Calculations with LDA in GPAW, made for one candidate at a time, are used to identify which of 12 crystals that contain yttrium has a band gap of 1.5 eV, within 0.2 eV. For the relaxation of the structures, which was done first, PBEsol was used. Each candidate's mean atomic mass, known beforehand, is given in the following table.

| candidate | structure | mean atomic mass (u) |
|---|---|---|
| Y2Cd3Pb3 | P-6m2 | 142.1 |
| YAl2GaN4 | P-42m | 33.6 |
| YVCu2Si4 | P4mm | 47.4 |
| YScIn2N4 | Pmm2 | 52.4 |
| YInO3 | R3c | 50.3 |
| YAlO3 | R-3c | 32.8 |
| YScO3 | C2/m | 36.4 |
| YAlSe3 | R-3c | 70.6 |
| YGa4InN6 | Cm | 47.2 |
| YNbCu2Si4 | P4mm | 52.7 |
| YV2BiO8 | I-4m2 | 44.0 |
| YTaSi2O8 | I-4m2 | 37.8 |

Earlier results for crystals that contain yttrium show that those with a higher mean atomic mass mostly have a smaller band gap, and this guides the choice. Calculation begins with YInO3, which gives 2.6 eV. A higher mean atomic mass is needed after this high result, and YAlSe3, at 70.6 u, is calculated next, giving 0.6 eV. From a straight line through the two latest points, a mean atomic mass of about 61.5 u is expected to meet the target. Next comes YNbCu2Si4, whose mean atomic mass of 52.7 u is the closest available, with a result of 0.0 eV. With YNbCu2Si4, the value moves away from the target despite the rule of thumb, so the mean atomic mass cannot be all that counts. The search proceeds. Since the result falls short of the target, the next candidate is YScIn2N4, with a lower mean atomic mass of 52.4 u. Its result is 1.4 eV. Since its value falls within the tolerance, this crystal is the one sought.